At which biaxial strain in the (001) plane does the effective electron mass of LaTiNO2 (I2_12_12_1) come to 0.967 mₑ, within 0.006 mₑ? Calculations with r2SCAN, carried out in VASP, are used to answer this. Only the settings 0, +1, +2 and +3 % are available for the runs.

Starting at 0 %, the calculation gives 1.137 mₑ. The first run, at the extreme setting, gave a value that was too high, which leaves only one direction open. The run at +2 % comes next and yields 0.963 mₑ. This is within the tolerance, and the search ends here. If interpolated between the runs, the setting for exactly 0.967 mₑ is about +1.95 %.